At which biaxial strain in the (100) plane does HfO2 (P2_1/c) reach a volume per atom of 11.64 Å³, within 0.01 Å³? This is determined by calculations with PBE in ABINIT 10.8.3. The data set contains runs at -1.5, -1, -0.5 and 0 % and at no other settings.

The first run, at -1 %, gives 11.56 Å³. 0 % is chosen next. The value so far is too low, and stretching a crystal usually gives it more volume. The run with 0 % gives 11.71 Å³. A straight line through the last two runs reaches the target at about -0.47 %. The nearest available setting is -0.5 %, which gives 11.64 Å³. That lies within the tolerance, so no further runs are made.